Screening crystals that contain titanium for a target volume per atom

Calculations with PBEsol in VASP 6.6.1 are made one candidate at a time to find which of 13 crystals that contain titanium has a volume per atom of 14.65 Å³, within 0.30 Å³.

Known values of mean atomic mass for all candidates are given below.

```
candidate            mean atomic mass (u)
HfTiTaVSi8 (Cm)                        57
Ti2SnPb3O9 (P4mm)                      65
HfTiNbVO8 (Pmmm)                       42
TiRu2 (I4/mcm)                         83
TiPt7Si5Ge3 (Pm)                      111
Ti3GaN4 (Pm-3m)                        34
HfTiTa2Nb2C6 (P3m1)                    71
La2HfTiO7 (Imma)                       56
TiRh (WC type)                         75
ZrTiGe2 (Pmma)                         71
TiSe2 (Pca2_1)                         69
Ti2Al9W (P4/mmm)                       44
TiNiTe4 (P2/m)                        103
```

The choice of candidates follows a trend seen in earlier results for crystals that contain titanium, where a higher mean atomic mass mostly goes with a larger volume per atom.

For HfTiNbVO8, the first candidate, the volume per atom comes out as 11.07 Å³. Since the value falls short of the target, a crystal with a higher mean atomic mass is chosen next. This is Ti2SnPb3O9, at 65 u, which gives 12.89 Å³. From a straight line through the last two results, the target corresponds to a mean atomic mass of about 87 u. The nearest candidate left is TiRu2, with 83 u. It gives 14.47 Å³. The search ends here, since this crystal meets the target within the tolerance.